Among 10 crystals that contain sulfur, we searched for one with a minimum direct gap of 2.5 eV, within 0.1 eV, calculating the minimum direct gap with rSCAN in GPAW 26.7.0 for one candidate at a time.

The following table lists the candidates together with their formation energy, taken from earlier calculations.

```
candidate,structure,formation energy (eV/atom)
SrAg2S2,P-3m1,-1.06
Na3SbS4,I-43m,-0.95
AgGaS2,I-42d,-0.65
LiGaS2,I-42d,-1.21
Na2GeS3,Cmc2_1,-0.99
CdHgS2,P3m1,-0.54
GaAuS2,I-42d,-0.47
HgPbS2,P3m1,-0.34
Li3SbS4,I-43m,-0.86
MgCdS2,P3m1,-1.24
```

Among crystals that contain sulfur, a higher formation energy had mostly gone with a smaller minimum direct gap in earlier results, and this was used to select the next candidate.

First, 1.5 eV was obtained for AgGaS2.

To raise the result, we selected Na3SbS4, whose formation energy of -0.95 eV/atom was lower, and obtained 2.4 eV.

This crystal was accordingly the one sought, and no further candidates were examined after two runs.